The question here is which of 9 crystals that contain carbon has a shear modulus of 168 GPa, to within 7 GPa. We calculate the shear modulus for one candidate at a time with PBEsol in the unnamed code. Earlier calculations provide the formation energy for every candidate, shown here.

\begin{tabular}{lrr}
\hline
candidate & structure & formation energy (eV/atom) \\
\hline
Ta4NbC5 & P-6m2 & -0.25 \\
Ti3NbCN3 & P4mm & -1.52 \\
KIn2TlC2 & P-6m2 & 0.85 \\
TaNbC2 & P-3m1 & -0.28 \\
TiAlCN & R3m & -0.90 \\
KTi2PC & P4mm & -0.44 \\
Hf3TaSiC & Aem2 & -0.45 \\
AlRuWC & P-6m2 & 0.04 \\
ZrTaNbVC4 & R3m & -0.66 \\
\hline
\end{tabular}

In earlier work on crystals that contain carbon, the shear modulus has generally been lower where the formation energy is higher, so we pick candidates with that in mind.

The first candidate is Hf3TaSiC, and its shear modulus comes out as 122 GPa.

Since the value is too low, a crystal with a lower formation energy comes next. That is TiAlCN, at −0.90 eV/atom, and it yields 166 GPa.

This is the crystal we were looking for, so the search ends here.